# ZnS (wurtzite): setting the electron affinity by means of thickness of a film with (10-10) faces

The aim is to find the thickness of a film with (10-10) faces at which the electron affinity of ZnS (wurtzite) reaches 3.388 eV, within 0.004 eV. This is determined by calculations with LAK in VASP 6.6.1. Prior to these calculations, all structures were relaxed with PBE. Runs can be carried out at 6.7, 10, 13.3 and 16.7 Å only.

At 10 Å, the starting point, the calculation returns 3.365 eV.

Being below the target, this result calls for a second run to show the direction of change. At 6.7 Å, the value is 3.310 eV.

The previous step increased the distance to the target, so the search continues on the other side at 13.3 Å, with the result 3.388 eV.

The result matches the target within the tolerance, and the workflow stops after three runs.